We want to know at which biaxial strain in the (0001) plane the volume per atom of Al2O3 (R-3c) comes to 8.32 Å³, give or take 0.02 Å³. The calculations were done with PBEsol in VASP. I should say that runs are possible at -3, -2, -1 and 0 % and at nothing in between.

Starting at 0 %, the result was 8.56 Å³.

The value so far is too high. Since stretching a crystal usually gives it more volume, the next setting belongs on the side that corrects this, so I tried −2 %, which gives 8.31 Å³. This result is close enough to 8.32 Å³, so no further runs are needed. The search took two runs in total.